At which biaxial strain in the (010) plane does the mean nearest-neighbour distance of GeSnO4 (Pmn2_1) reach 1.9663 Å, to within 0.0005 Å? Calculations with PBE in VASP can answer that. Not every setting is open to calculation. Runs can be carried out at -1, 0, +1 and +2 % only.

The search opens at 0 %, with a result of 1.9628 Å.

The result so far is too low, and physics points the way: stretching a crystal usually moves its atoms apart. Moving accordingly to +2 % gives 1.9699 Å.

The last two points, joined by a straight line, suggest about +1.0 %. Taking the nearest setting, +1 %, the result is 1.9662 Å.

This lands close enough to the target of 1.9663 Å, and the search stops there.

Laid out in order, the runs described above look like this.

| strain (%) | mean nearest-neighbour distance (Å) |
|---|---|
| 0 | 1.9628 |
| 2 | 1.9699 |
| 1 | 1.9662 |